The strain along [010] under uniaxial stress at which ZrHfO4 (Pmmn) attains a given band gap

The strain along [010] under uniaxial stress is sought at which ZrHfO4 (Pmmn) has a band gap of 4.04 eV, within 0.01 eV, using calculations with PBEsol in SIESTA. No settings other than 0, +1, +2 and +3 % were accessible to the calculations.

The search starts at 0 %, which gives 4.09 eV. The value from the first run, made at an extreme setting, exceeds the target. With the search thus confined to one side, +2 % follows and gives 4.00 eV.

A linear estimate from the last two runs puts the target near +1.1 %. The closest setting available is +1 %, which gives 4.04 eV. The result meets the target of 4.04 eV within the tolerance, so the search stops here.